## Biaxial strain in the (001) plane and the volume per atom of Cs2BaSnI6 (P4/m)

For Cs2BaSnI6 (P4/m), the question was at which biaxial strain in the (001) plane its volume per atom would equal 48.96 Å³, within 0.08 Å³. It was answered with PBEsol calculations run in VASP 6.6.1. Only -1, -0.5, 0, +0.5 and +1 % were available as settings for the runs.

At -0.5 %, the first result was 49.40 Å³.

The value so far was too high. Since stretching a crystal usually gives it more volume, the next run used -1 %, which gave 48.99 Å³. This met the target within the tolerance. In all, two runs were made.